Which of these 9 crystals of space group Pm has a minimum direct gap of 2.602 eV, within 0.100 eV? We calculate the minimum direct gap one candidate at a time, using PBEsol in VASP.

Earlier runs already give the volume per atom for all candidates. See the table.

| candidate | volume per atom (Å³) |
|---|---|
| CdZnS2 | 21.916 |
| Y2AlBN4 | 11.107 |
| Na2H2SO | 13.964 |
| Al4Ga4SbAs7 | 23.500 |
| Mg3CdO4 | 12.902 |
| HfTi3O8 | 17.420 |
| Zn3HgTe2Se2 | 26.483 |
| ZnCd2HgSe4 | 26.869 |
| CsNaH2O2 | 17.971 |

Earlier results on crystals of space group Pm are used here. In that group, the minimum direct gap is mostly smaller where the volume per atom is larger. The first run is on HfTi3O8. It gives 3.149 eV. Too high. We choose CdZnS2, with a larger volume per atom of 21.916 Å³. It gives 1.266 eV. A linear estimate puts the target at about 18.726 Å³ in volume per atom. The nearest candidate left is CsNaH2O2, with 17.971 Å³. Result: 2.594 eV. This is the crystal that was looked for. The search ends after three runs.